Searching crystals of three elements for a target effective hole mass

The task: find one of 10 crystals of three elements whose effective hole mass is 0.62 mₑ, within 0.02 mₑ. We calculate candidates one by one with PBE+D3(BJ) in SIESTA.

For each candidate, earlier calculations provide the band gap. We list these values below.

| candidate | band gap (eV) |
|---|---|
| MgZn2O3 (I-4m2) | 1.6 |
| MgZn3Te4 (Pmm2) | 1.5 |
| GaAlP2 (R3m) | 1.6 |
| Zn5CdS6 (P3m1) | 1.9 |
| SiSnC2 (P6_3mc) | 1.1 |
| In2SeS (R3m) | 0.4 |
| Cd4S3O (P-43m) | 0.5 |
| Mg4CdTe5 (R3m) | 1.9 |
| Ga2TeSe (P-3m1) | 0.4 |
| Ga8As3P5 (Pm) | 1.1 |

Among crystals of three elements, a larger band gap mostly goes with a larger effective hole mass, as earlier results show. This guides our next pick. Candidate one is Ga2TeSe. The calculation gives 0.12 mₑ. Too low. Zn5CdS6 has a larger band gap, 1.9 eV. Its result is 0.61 mₑ. This is within the tolerance of the target, and the search stops after two runs.